My aim was to find a crystal among 12 crystals of two elements with a degree of spin polarisation near the Fermi level of 72.11 %, allowing a deviation of 3.00 %. Each candidate was calculated separately with revPBE in SIESTA. The table below lists the volume per atom of each candidate, taken from earlier calculations.

| candidate | structure | volume per atom (Å³) |
|---|---|---|
| FeNi | P4/mmm | 11.7 |
| FeNi | CsCl type | 12.0 |
| FePd3 | Cu3Au type | 15.0 |
| FeNi3 | Cu3Au type | 11.4 |
| FeNi | R-3m | 11.7 |
| FePt3 | Cu3Au type | 15.2 |
| IrRu | CsCl type | 14.9 |
| ZrCu | CsCl type | 17.7 |
| CoCu2 | P-3m1 | 11.9 |
| Ni4N | Pm-3m | 10.6 |
| FeNi3 | C2/m | 11.4 |
| NiPt | R-3m | 13.8 |

Earlier results for crystals of two elements show that those with a larger volume per atom mostly have a lower degree of spin polarisation near the Fermi level. I used this to guide my choice.

The first candidate I calculated was ZrCu, and its degree of spin polarisation near the Fermi level came out as 9.15 %. To bring the result up, I went to FeNi (CsCl type), which has a smaller volume per atom (12.0 Å³). Its result was 80.46 %. Since the result was above the target, I moved to a larger volume per atom and tried NiPt (13.8 Å³), which gave 71.37 %. That meets the target of 72.11 % within the tolerance, so this is the crystal I wanted, found after three runs.